The question here is at which share of Mo replaced by Re the Poisson's ratio of Mo2SbS2 (P2_1/m) comes to 0.2510, to within 0.0010. Calculations with MACE-MPA-0 in MACE 0.3.16 are used to find it. The settings open to us are limited to 25, 50, 75 and 100 %, so only these can be considered.

At 100 %, the first calculation yields 0.2669. Too high at the first, end-of-range setting. That leaves settings on one side only. The next, 50 %, gives 0.2468.

The runs at 50 % and 100 % lie on either side of the target, so we try 75 % in between and obtain 0.2506. With this, the target of 0.2510 is met within the tolerance, and we stop.

For reference, here are all of these runs again, in the order in which they were made.

| share replaced (%) | Poisson's ratio |
|---|---|
| 100 | 0.2669 |
| 50 | 0.2468 |
| 75 | 0.2506 |